## Solution sheet: bulk modulus of crystals of three elements

Goal: a bulk modulus of 241 GPa, within 10 GPa. Candidates: 9 crystals of three elements. Method: r2SCAN in VASP, one candidate per run. The mean nearest-neighbour distance of every candidate is known from earlier calculations. Here they are.

```
candidate,structure,mean nearest-neighbour distance (Å)
Mg2SeS,P-4m2,2.4884
In3As2N,I-4m2,2.4384
Cs2ReCl6,Fm-3m,2.6614
CsGaS2,C2/c,2.6375
TiNbB4,P6/mmm,1.9834
HfNb3N4,Pm-3m,2.2325
TlMo3N,Pm-3m,2.2645
Al3Sb2As,Imm2,2.5384
Mg5Se4S,Immm,2.6805
```

Earlier results for crystals of three elements help here. In these, the bulk modulus is mostly lower when the mean nearest-neighbour distance is larger.

First candidate: TiNbB4. Result: 278 GPa. That is too high. So a crystal with a larger mean nearest-neighbour distance is next: TlMo3N, with 2.2645 Å. It gives 245 GPa. This crystal fits. The search stops here.